The question here is at which biaxial strain in the (001) plane the maximum zone-centre phonon frequency without LO shift of SiC (zinc blende) comes within 2.0 cm⁻¹ of 1119.5 cm⁻¹. I answered it with EDIP calculations in LAMMPS. The answer has to come from runs at -3, -2, -1 and 0 %, as I cannot run at any other setting.

I started at 0 %, which gives 1093.5 cm⁻¹. My first run used a setting at one end of the range, and its value came out too low. That leaves only the settings on one side, so I ran -1 % next. It gives 1106.8 cm⁻¹. Taking the last two runs and joining them by a straight line gives about -2.0 % for the target. Running -2 %, the closest available, gives 1119.4 cm⁻¹. This is within the tolerance, so I ended the search here.